Screening crystals of space group Cmcm that contain chlorine by density

We calculate the density of 8 crystals of space group Cmcm that contain chlorine one by one with PBE in Quantum ESPRESSO until one reaches 5.98 g/cm³ within 0.10 g/cm³. Each candidate comes with a known mean atomic mass, collected in the table below.

| candidate | mean atomic mass (u) |
|---|---|
| MgTiCl3 | 35.70 |
| TlCl | 119.91 |
| CsAu2Cl3 | 105.53 |
| RbSrCl3 | 55.89 |
| PbBiClO2 | 96.73 |
| CuBiSCl2 | 75.10 |
| CsAgCl2 | 77.92 |
| CsSrCl3 | 65.38 |

Among crystals of space group Cmcm that contain chlorine, a higher mean atomic mass mostly goes with a higher density, according to earlier results. The search uses this to pick the next candidate.

We begin with CsAu2Cl3, which gives 5.24 g/cm³.

The value falls short of the target, so we move to TlCl, whose mean atomic mass of 119.91 u is higher. It gives 6.00 g/cm³.

This crystal is the one the search looks for, so it ends here.